WMo3 (Pmma): density controlled by strain along [001] under uniaxial stress

For WMo3 (Pmma), the strain along [001] under uniaxial stress is sought at which the density equals 12.503 g/cm³ within 0.010 g/cm³. All runs use PBEsol in GPAW. The data cover the settings 0, +1.2, +2.4 and +3.6 % and no others.

A first calculation at 0 % returns 12.700 g/cm³. At this point the value is too high. From physics, stretching a crystal usually lowers its density, so +1.2 % comes next, with a result of 12.641 g/cm³.

A straight line through the last two runs reaches the target at about +4.0 %. The nearest available setting is +3.6 %, which gives 12.503 g/cm³. The run at +3.6 % gives 12.503 g/cm³, which meets the target. In total three runs were needed.

The runs described above are listed below in the order in which they were made.

```
strain (%)  density (g/cm³)
0                    12.700
1.2                  12.641
3.6                  12.503
```